A search among films that contain silicon for a given work function

The goal is a work function of 6.086 eV, within 0.030 eV. We test 11 films that contain silicon one by one, using PBEsol in VASP 6.6.1.

Known values of mean nearest-neighbour distance from earlier calculations:

| candidate | crystal structure | film | mean nearest-neighbour distance (Å) |
|---|---|---|---|
| W5Si5Ge3Sn2(100) | – | 8 Å, Sn at the surface | 2.592 |
| NiSi(001) | – | 8 Å, Ni at the surface | 2.251 |
| TiPdSi2(010) | P2_1/m | 3.5 Å | 2.454 |
| SiC(10-10) | NiAs type | 7.4 Å | 1.982 |
| Co2NiMo2Si4(11-20) | P3m1 | 7.5 Å | 2.293 |
| ZrIr2MoSi2(010) | Pmc2_1 | 14.5 Å | 2.465 |
| NiPtSiGe(010) | Pmc2_1 | 17.7 Å | 2.340 |
| CrSi2(0001) | P6_222 | 10.5 Å | 2.388 |
| TiSiGe(001) | C2/c | 10.8 Å | 2.548 |
| TiTaSi2(010) | – | 8 Å, Ta at the surface | 2.623 |
| ZrNiSi2(010) | Pmn2_1 | 11.3 Å | 2.425 |

The choice follows a trend from earlier results for films that contain silicon: where the mean nearest-neighbour distance is larger, the work function is mostly smaller.

We start with TiSiGe(001). It gives 3.966 eV. Below the target, the search moves to a smaller mean nearest-neighbour distance and takes SiC(10-10) (1.982 Å). This gives 6.066 eV. It meets the target within the tolerance. The search ends after two runs.